### Choice of the strain along [0001] under uniaxial stress for a given transverse strain of Zn3GaInO6 (R3m)

We search for the strain along [0001] under uniaxial stress that brings the transverse strain of Zn3GaInO6 (R3m) to −0.860 % ± 0.090 %. All runs use PBE in VASP. Calculations can be done at -3, -1.5, +1.5 and +3 % only.

We start at −1.5 %. The result is 0.477 %. The current result is too high. It is known that a crystal that is stretched in one direction usually shrinks across it. This points to +3 %, which gives −0.844 %. The target is met within the tolerance, and the search is complete.